The goal is a density of 2.73 g/cm³ for Al5As2P3 (R3m), within 0.01 g/cm³, by adjusting the biaxial strain in the (0001) plane. The runs below were done with PET-MAD-S 1.6 in UPET. Only the following settings can be run: 0, +1.5, +3 and +4.5 %.

I started at +3 %, which gives 2.79 g/cm³. The value so far is too high. Since stretching a crystal usually lowers its density, the next setting to try is +4.5 %, which gives 2.73 g/cm³. This result is close enough to 2.73 g/cm³, and the search ends after two runs.